### Which biaxial strain in the (0001) plane puts the minimum direct gap of GaSb (wurtzite) where we want it

We want the biaxial strain in the (0001) plane at which GaSb (wurtzite) has a minimum direct gap of 1.35 eV, give or take 0.01 eV. The runs below use PBE0 in VASP 6.6.1. Before these calculations, the structures had been relaxed with a different method, PBEsol. You can't pick an arbitrary value here. Runs are possible only at -1, -0.5, 0 and +0.5 %.

A first calculation at 0 % comes out at 1.43 eV. Too high, but a single run doesn't show the trend. A second run at -1 % gives 1.57 eV. The linear estimate through the last two runs is about +0.57 %. Running the nearest setting, +0.5 %, gives 1.35 eV. That is within the tolerance, so the search stops here.